The task is to find, among 9 crystals of space group I-4, a crystal whose lattice parameter a is 5.75 Å. A deviation of 0.03 Å is allowed. The calculations use vdW-DF3-opt1 in Quantum ESPRESSO, one crystal after another. The mean atomic mass of each candidate is already known. It is listed below.

| candidate | mean atomic mass (u) |
|---|---|
| ZnInCdCuS4 | 60.55 |
| LiAgB2Se4 | 56.54 |
| CdCuAgSiSe4 | 78.47 |
| LiAgB2Te4 | 80.85 |
| InCdAgSiSe4 | 84.88 |
| LiAgB2O4 | 25.05 |
| LiCdAgSiSe4 | 71.40 |
| LiAgB2S4 | 33.08 |
| Cu2ZnSnSe4 | 78.38 |

What do earlier results tell us? For crystals of space group I-4, the lattice parameter a is mostly larger when the mean atomic mass is higher. We pick candidates with this in mind. Start with LiAgB2Se4. Its lattice parameter a is 5.66 Å. Too low. We move to a higher mean atomic mass and choose ZnInCdCuS4 (60.55 u). This gives 5.56 Å. For ZnInCdCuS4 the value moved the wrong way. The rule of thumb fails here. The mean atomic mass alone does not decide the result. We continue. We are too low. A crystal with a higher mean atomic mass should help. LiCdAgSiSe4 has 71.40 u and gives 5.76 Å. This matches the target of 5.75 Å, so this crystal is the answer.